Calculations with r2SCAN in the unnamed plane-wave code are used to find the uniaxial strain along z at which Ir (fcc) has an energy above the undeformed crystal of 2.5 meV/atom, within 0.9 meV/atom. The available settings are limited to -3, -2.5, -2, -1.5, -1 and -0.5 %.

The search is started at -0.5 %, where 0.7 meV/atom is obtained. Because the energy rises as the crystal is deformed further, and the value so far is too low, the search was moved to -1 %. A value of 2.9 meV/atom was found. The target of 2.5 meV/atom is thereby met within the tolerance. No further runs are needed.